The question considered here is which biaxial strain in the (10-10) plane brings the maximum zone-centre phonon frequency without LO shift of Ag5Sn (R32) to 150.62 cm⁻¹, to within 2.00 cm⁻¹. It is answered by calculations in UPET 0.3.1 with PET-OMAD-S. Runs were possible at 0, +1.2, +2.4 and +3.6 % only, and the discussion below is confined to these settings.

As a starting point, the calculation at 0 % gives 160.07 cm⁻¹. With the initial run placed at the end of the range and its result lying above the target, every remaining candidate setting lies on a single side. Of these, +1.2 % is taken next, and it gives 155.53 cm⁻¹.

A straight line through the last two results reaches the target at about +2.5 %. The nearest available setting is +2.4 %, which gives 147.16 cm⁻¹. The search ends without a setting that meets the tolerance. The settings +1.2 % and +2.4 % are adjacent, and their results enclose the target of 150.62 cm⁻¹, but both lie outside the permitted deviation. The closest result is that of +2.4 %, namely 147.16 cm⁻¹. Interpolating linearly between the two gives an estimate of about +1.9 %.